At which biaxial strain in the (10-10) plane does the minimum direct gap of BiFeO3 (R3c) reach 1.934 eV, within 0.004 eV? We answer this with r2SCAN+rVV10 calculations in the unnamed plane-wave code. Calculations can be done at -2, -1, 0, +1 and +2 % only.

First run: 0 %, giving 1.916 eV. The value is below the target. To find the direction, we run at +2 % and get 1.944 eV.

A straight line through the last two runs reaches the target at about +1.3 %. The nearest available setting is +1 %. It gives 1.934 eV. The result meets the target of 1.934 eV within the tolerance. The search ends after three runs.